## Strain along [010] under uniaxial stress as a control parameter for the minimum direct gap of Al2Ga3InN6 (Cm)

We want to find the strain along [010] under uniaxial stress at which Al2Ga3InN6 (Cm) has a minimum direct gap of 2.019 eV, to within 0.005 eV. The calculations are done with RPBE in SIESTA. The crystal structures had been relaxed with PBEsol before these calculations. For this question, only the settings -1, 0, +1 and +2 % are open to us in the runs.

At 0 %, the first calculation gives 1.959 eV. This is too low, and one point alone does not tell us which way to move. The second run, at -1 %, gives 1.919 eV.

Wrong direction. A run on the other side, at +1 %, gives 1.993 eV. From a linear estimate through the two most recent runs, the target should lie at about +1.7 %. The next run is at +2 %, the nearest available setting, and gives 2.017 eV. This lies within the tolerance around the target of 2.019 eV, so the search ends after four runs.